Calculations with MACE-MPA-0+D3(BJ), performed in MACE, are used to find the biaxial strain in the (010) plane that brings the volume per atom of Ga6SbAs2P3 (Cm) to 22.0 Å³ within 0.1 Å³. Runs are possible at -1, 0, +1 and +2 % only, and no other settings were considered.

The first calculation, at 0 %, gives 22.4 Å³. The last value was found to be too high. This points to the side of -1 %, because stretching a crystal usually gives it more volume, and a value of 22.1 Å³ was obtained with that setting. Since the deviation from 22.0 Å³ is within the tolerance, this setting was accepted and the search was terminated after two runs.